Finding the pressure that gives Au (fcc) a target volume per atom

The goal is the pressure that brings the volume per atom of Au (fcc) to 16.97 Å³, within 0.03 Å³. We calculate with PBEsol in Quantum ESPRESSO. For this question, the data set offers runs at 0, 1.5, 3, 4.5 and 6 GPa and nowhere else.

The search begins at 4.5 GPa, which gives 16.58 Å³. The value so far is too low. Since pressure lowers the volume per atom, the search moves to 3 GPa, which gives 16.70 Å³. Drawing a straight line through the last two results, we expect the target at about -0.4 GPa. The run at 0 GPa, the nearest option, yields 16.97 Å³. That matches the target of 16.97 Å³ within the tolerance, and the search ends after three runs.